**How a crystal with a target band gap is picked out from crystals that contain lead**

The question is which of 10 crystals that contain lead has a band gap of 1.12 eV, within 0.05 eV. It is answered by calculating the band gap of the candidates one by one, with MS2 in GPAW 26.7.0. A different method, rev-vdW-DF2, had been used to relax the crystal structures before these calculations were made.

For all candidates, the mean atomic mass is known in advance. It is given in the table below.

\begin{tabular}{lr}
\hline
candidate & mean atomic mass (u) \\
\hline
GePbO2 (P4/nmm) & 78.0 \\
Zn2GePbO4 (P4mm) & 59.3 \\
GePbTeC (P3m1) & 104.9 \\
SiPb2C (P-6m2) & 113.6 \\
PbO (P4/nmm) & 111.6 \\
PbSnS2 (Pmn2\_1) & 97.5 \\
SiPbSbAs (R3m) & 108.0 \\
GeSnPbC (P3m1) & 102.6 \\
ZnPbO2 (P4mm) & 76.1 \\
Pb2Bi2Te5 (P-3m1) & 163.4 \\
\hline
\end{tabular}

From earlier results it is known that, for crystals that contain lead, the band gap is mostly smaller when the mean atomic mass is higher. This rule, which is limited to crystals that contain lead, is followed here.

To begin with, the band gap of GeSnPbC is calculated. It is 0.00 eV.

The value is too low. The next candidate is therefore Zn2GePbO4, whose mean atomic mass of 59.3 u is lower, and 1.25 eV is found for it.

The next candidate is chosen with a straight line through the last two results, which meets the target at a mean atomic mass of about 63.8 u. This is closest to ZnPbO2 (76.1 u), which gives 1.57 eV.

With ZnPbO2, the search has moved away from the target, contrary to the rule of thumb. Mean atomic mass is thus only a rough guide, and further candidates are tried. A higher mean atomic mass should bring the value down, so PbSnS2 is chosen, with 97.5 u. Its result is 1.10 eV.

PbSnS2 meets the target with 1.10 eV, after four runs.